Setting the volume per atom of MgTe (P6_3mc) by varying the strain along [11-20] under uniaxial stress

We search for the strain along [11-20] under uniaxial stress that sets the volume per atom of MgTe (P6_3mc) to 33.618 Å³ within 0.010 Å³. Each run uses PBEsol in VASP. Calculations are available only at 0, +1, +2 and +3 %.

The first run, at 0 %, gives 33.402 Å³.

The current result is too low. It is known that stretching a crystal usually gives it more volume. This points to +1 %, which yields 33.491 Å³.

We draw a straight line through the last two results. It reaches the target at about +2.4 %. At +2 %, the nearest option, we obtain 33.576 Å³.

The previous step helped but did not reach the target. We extend to +3 %, which gives 33.647 Å³.

Between +2 % and +3 %, two neighbouring settings, the result passes the target of 33.618 Å³. Both results lie outside the tolerance. With 33.647 Å³, +3 % is the closer of the two. The target would be reached at roughly +2.6 % on a straight line.